**Finding the strain along [11-20] under uniaxial stress that gives Al2O3 (R-3c) the wanted band gap**

This page tracks a search: what strain along [11-20] under uniaxial stress brings the band gap of Al2O3 (R-3c) to 7.02 eV, to within 0.01 eV? The calculations use SCAN+rVV10 in VASP 6.6.1. We relax the crystal structures with HSE06 before these calculations. The workflow accepts only -0.8, 0, +0.8 and +1.6 % as settings, so the answer has to come from this list.

We begin with 0 %, which gives 7.12 eV. This is too high, and one run does not show which way to go, so we try +0.8 % next. It gives 7.02 eV. The result falls within the tolerance, and we stop after two runs.